Which of these 15 crystals that contain germanium has a minimum direct gap of 4.502 eV, within 0.100 eV? The minimum direct gap is calculated with HSE06@PBE in GPAW, one candidate at a time. The structures used here come from an earlier relaxation with rev-vdW-DF2. To guide the choice, the mean atomic mass is known for all candidates:

```
candidate    structure  mean atomic mass (u)
GePbO2            Pnma                    78
Ge2Sn2TeS3          Pm                    76
GeSe2            I-42d                    77
MgGeSn4O6         P4mm                    56
Ge4TeSeS2           Cm                    70
GeSnTeSe        P2_1/m                    99
GeSnO2            Pnma                    56
YInGe2Te5         P3m1                   110
GeC              P-6m2                    42
CdGeSe2            R3m                    86
Ge3SO6          P2_1/m                    35
Zn2GeTe3          P3m1                    98
Ge2Bi3SbTe8         Pm                   137
GeSnF4          P4/nmm                    45
Y2Ge2Te5         P-3m1                   107
```

As a guide, earlier results show that crystals that contain germanium with a higher mean atomic mass mostly have a smaller minimum direct gap. The first crystal calculated is GeSe2. Its minimum direct gap is 2.303 eV. That is too low, so the next candidate has a lower mean atomic mass: Ge3SO6, with 35 u. It gives 4.433 eV. So this is the crystal in question, and the search stops after two runs.